Here we search 17 crystals of space group C2/m for a Young's modulus of 381 GPa, allowing 20 GPa either way. Every calculation is a MACE-MPA-0 run in MACE, made for one candidate before moving on. The table below gives the volume per atom of each candidate, taken from earlier calculations.

| candidate | volume per atom (Å³) |
|---|---|
| FeRuBi2O6 | 13.1 |
| Co3Pt2 | 13.1 |
| Hf2Ti3NbC6 | 11.2 |
| Ca2HfRuO6 | 12.5 |
| YCu3Au2O6 | 15.3 |
| TaNbC2 | 11.3 |
| Mn5CdS6 | 18.2 |
| Zr4Hf2C3N3 | 12.5 |
| GaInAu2O4 | 14.0 |
| FeNiRu2 | 12.8 |
| ZrMo2N3 | 11.2 |
| ZrHf2TiN4 | 11.4 |
| W3Mo4 | 15.8 |
| CuAu2Pt3 | 15.8 |
| Ni3Ag2Sn2 | 17.7 |
| HfTi5N6 | 10.0 |
| CaMgSe2 | 28.5 |

Earlier results for crystals of space group C2/m show that those with a larger volume per atom mostly have a lower Young's modulus. We use this to guide the choice. The search opens with FeNiRu2, which gives 282 GPa. The target has not been reached, and so the next choice is HfTi5N6, with a smaller volume per atom (10.0 Å³). This gives 376 GPa. That matches the target of 381 GPa, so this crystal is the one sought.